Setting the mean nearest-neighbour distance of MoSe2 (P6_3/mmc) by adjustment of the pressure

For MoSe2 (P6_3/mmc), the aim is a mean nearest-neighbour distance of 2.526 Å, within 0.001 Å, and the quantity to be varied is the pressure. The calculations were carried out at the r2SCAN+D3(BJ) level in VASP. Calculations are, however, available only at 0, 1, 2 and 3 GPa, so the answer must be drawn from these settings alone.

The first run, at 1 GPa, gives 2.522 Å. 0 GPa is the setting taken next. The reasoning is straightforward: the value is at present too low, and pressure usually brings the atoms closer together. At 0 GPa the calculation gives 2.526 Å. With the target met to within the tolerance, nothing further is required.